Calculations with PBEsol in the unnamed plane-wave code are used to determine the share of I replaced by Br at which the mean nearest-neighbour distance of Cs2GePbI6 (Fm-3m) equals 3.016 Å, within 0.003 Å. Calculations are available only at the following settings: 0, 33.3, 66.7, 83.3 and 100 %.

At 33.3 %, the first run yields 3.109 Å.

This is above the target, and a single run does not show which way to go, so a second run is made at 66.7 %. It gives 3.048 Å.

A straight line through the last two runs reaches the target at about 84 %. The nearest available setting is 83.3 %, which gives 3.015 Å.

The deviation from the target is within the tolerance. The search therefore ends.

The table below lists all runs described above, in the order in which they were made.

```
share replaced (%)  mean nearest-neighbour distance (Å)
33.3                                              3.109
66.7                                              3.048
83.3                                              3.015
```